Here the target is a volume per atom of 11.92 Å³ for ScNbO4 (P2/c), within 0.01 Å³, and the quantity we vary is the strain along [001] under uniaxial stress. Calculations are done with MACE-MPA-0+D3(BJ) in MACE. Keep in mind that calculations are available only at -2, -1, 0, +1 and +2 %, so the answer has to be one of these settings.

We start at -2 % and obtain 11.73 Å³. So far the result is too low. Recall that stretching a crystal usually gives it more volume. Following that, we try -1 % next and obtain 11.77 Å³. From the last two runs, a linear estimate gives roughly +2.8 %. The closest available choice is +2 %, where we find 11.92 Å³. The target is met within the tolerance, and the search is complete.